Goal: a minimum direct gap of 1.04 eV, within 0.08 eV, among 12 crystals of space group I-42d. Candidates are calculated singly with MS1 in VASP 6.6.1.

Table: formation energy for each candidate, taken from earlier calculations.

```
candidate  formation energy (eV/atom)
BeGeN2                          -0.70
CdSiAs2                         -0.12
MgGeN2                          -0.63
MgTiN2                          -1.29
AlAuTe2                         -0.36
MgGeP2                          -0.39
MgGeAs2                         -0.33
TiZnN2                          -0.85
CaTiN2                          -1.38
Al2GeSe                         -0.42
CdSiP2                          -0.22
TiCdN2                          -0.67
```

Earlier results for crystals of space group I-42d show that those with a higher formation energy mostly have a smaller minimum direct gap. This guides the choice of the next candidate.

The calculation for MgGeN2, the first candidate, gives 3.07 eV. Above the target: the next choice is CdSiP2, with a higher formation energy of -0.22 eV/atom, giving 1.81 eV. This is too high, so the next candidate has a higher formation energy: CdSiAs2, at -0.12 eV/atom. It gives 1.09 eV. This is the crystal sought. It was found after three runs.